**Pressure as a means of setting the density of AlCuO2 (P6_3/mmc)**

At which pressure does the density of AlCuO2 (P6_3/mmc) reach 5.252 g/cm³, within 0.020 g/cm³? This was determined by PBEsol calculations in VASP. Results can be obtained at 0, 5, 10 and 15 GPa, but not at intermediate or further settings.

A first calculation at 10 GPa gives a value of 5.397 g/cm³.

The result up to this point is too high. Given that pressure raises the density, the setting 5 GPa is taken next, and it gives 5.266 g/cm³.

The tolerance is satisfied with this run, which concludes the search after two runs.